**Search for a target band gap among crystals of three elements**

Among 12 crystals of three elements, the one with a band gap of 3.855 eV, within 0.200 eV, is sought. Candidates are calculated one after another with PBE, using the unnamed plane-wave code. The structures used here had been relaxed previously with a separate method, PBEsol.

For each candidate, the mean atomic mass is known in advance. The values are:

\begin{tabular}{lrr}
\hline
candidate & structure & mean atomic mass (u) \\
\hline
Li2SO4 & Fddd & 15.71 \\
Co2IrSi6 & P-3m1 & 53.18 \\
FeCoS2 & Imm2 & 44.72 \\
CoIr3Si4 & Pm & 93.49 \\
SiGe6Sn & Pm & 72.82 \\
Na2SO4 & Fddd & 20.29 \\
TaVO5 & Pm & 44.56 \\
Zr4NbN5 & R-3m & 52.78 \\
Si3GeO8 & C2/m & 23.74 \\
Ge2TeSe & R-3m & 87.96 \\
MgSnO3 & R-3 & 38.20 \\
Ag2SO4 & Fddd & 44.54 \\
\hline
\end{tabular}

Among crystals of three elements, earlier calculations indicate that those with a higher mean atomic mass generally have a smaller band gap, and the selection was made on this basis.

Starting with Li2SO4, the calculated value is 6.281 eV.

To lower the result, a candidate with a higher mean atomic mass is selected: Ag2SO4 (44.54 u), giving 1.198 eV.

A linear estimate based on the two most recent results suggests a mean atomic mass near 29.47 u. Calculated next is Si3GeO8, the nearest remaining at 23.74 u, giving 3.902 eV.

Si3GeO8 meets the target with 3.902 eV, after three runs.